The task is to find, among 12 crystals of four elements, one with a mean nearest-neighbour distance of 2.589 Å to within 0.030 Å. Candidates are calculated one by one with PET-MAD-S 1.6 in UPET 0.3.1.

The candidates and their known mean atomic masses are listed here.

| candidate | mean atomic mass (u) |
|---|---|
| Zn3As2S2Cl8 (C2/m) | 46 |
| Sc2AlGaN4 (R3m) | 30 |
| Ba2AuPtAs2 (Amm2) | 136 |
| Ga2In2Sb3As (Pmm2) | 101 |
| TaVSb2O10 (Cm) | 45 |
| CdGeBiN (P3m1) | 102 |
| Ba2ZrHfO6 (P4/mmm) | 64 |
| KIn2TlC2 (P-6m2) | 83 |
| GaNi2Cu2Ag3 (Pmmm) | 80 |
| AlSnS2F (P4/mmm) | 46 |
| SrCaCd4Sb4 (P-3m1) | 106 |
| Ga2InSbAs2 (P3m1) | 88 |

In earlier results for crystals of four elements, those with a higher mean atomic mass have mostly shown a larger mean nearest-neighbour distance. The search makes use of this.

The first candidate is Ba2AuPtAs2, with a mean nearest-neighbour distance of 2.852 Å.

The result exceeds the target. The next candidate is therefore SrCaCd4Sb4, whose mean atomic mass is lower at 106 u, and it yields 2.965 Å.

Against expectation, the result for SrCaCd4Sb4 is further off, and the mean atomic mass alone cannot be relied upon. With the result above the target, Ba2ZrHfO6 follows, having a mean atomic mass of 64 u, which is lower. Its result is 2.264 Å.

Drawing a straight line through the two latest results gives a mean atomic mass of roughly 83 u. KIn2TlC2, with 83 u, is nearest among those remaining and returns 2.570 Å.

As the value meets the target of 2.589 Å within the tolerance, the search ends with this crystal.